For ScAl2In3N6 (P31m), the strain along [11-20] under uniaxial stress is varied until the minimum direct gap equals 1.18 eV within 0.01 eV. Each run uses PBE in the unnamed code. For this search, runs are limited to -2.4, -1.6, -0.8 and 0 %.

At 0 %, the first calculation yields 1.25 eV. Because the starting setting lies at the edge of the range and its result is too high, the remaining settings all lie on one side. Of these, -1.6 % is run next and yields 1.18 eV. This meets the target of 1.18 eV within the tolerance, and the search is complete after two runs.